The goal is to find, among 9 crystals that contain molybdenum, one with a mean nearest-neighbour distance of 2.5820 Å ± 0.0080 Å. Each candidate is calculated with vdW-DF3-opt1 in Quantum ESPRESSO.

The candidates and their known mean atomic masses are listed here.

```
candidate	mean atomic mass (u)
Ta5Mo3 (P4/mmm)	149.07
Mo3SiGe5 (C2)	75.45
Nb5Mo3 (P4/mmm)	94.05
Mo3Si4Ge2 (C2)	60.61
InMo3 (P4/mmm)	100.67
MoGe2 (P6_222)	80.40
MoSiGe (P3_212)	65.55
MoP2 (Cmc2_1)	52.63
MoSi2 (P6_222)	50.71
```

Among crystals that contain molybdenum, a higher mean atomic mass has mostly gone with a larger mean nearest-neighbour distance in earlier results. The search uses this to pick candidates.

For MoGe2, the first candidate, the calculated mean nearest-neighbour distance is 2.6432 Å.

Too high. The next candidate, MoSiGe, has a lower mean atomic mass of 65.55 u and gives 2.6049 Å.

A linear estimate from the last two results points to a mean atomic mass near 56.67 u. The closest remaining candidate is Mo3Si4Ge2, at 60.61 u, with a result of 2.5774 Å.

This crystal meets the target of 2.5820 Å within tolerance, so the search stops.